Finding the biaxial strain in the (010) plane that gives Zn2SeS (Pmn2_1) a chosen band gap

We want to find the biaxial strain in the (010) plane at which Zn2SeS (Pmn2_1) has a band gap of 2.178 eV, with a tolerance of 0.006 eV. To do this, we run r2SCAN calculations in GPAW 26.7.0 at several settings. The available settings are -0.8, 0, +0.8 and +1.6 %. Any answer therefore has to be one of these values.

At +1.6 %, the starting point, the calculation yields 2.130 eV. With the starting setting at one extreme and its result too low, the remaining options all lay in one direction. Following that direction, 0 % was run next and gave 2.193 eV. The target lies between the results at 0 % and +1.6 %, so we next try +0.8 %, which lies between them. It gives 2.164 eV. The target of 2.178 eV falls between the results of the neighbouring settings 0 % and +0.8 %. Because neither result is within the tolerance and there is nothing in between to try, the search ends here. The closest result, 2.164 eV, comes from +0.8 %. A straight-line estimate between the two gives about +0.41 %.

To see the runs side by side, the table below gives each of them in the order it was carried out.

```
strain (%)  band gap (eV)
1.6                 2.130
0                   2.193
0.8                 2.164
```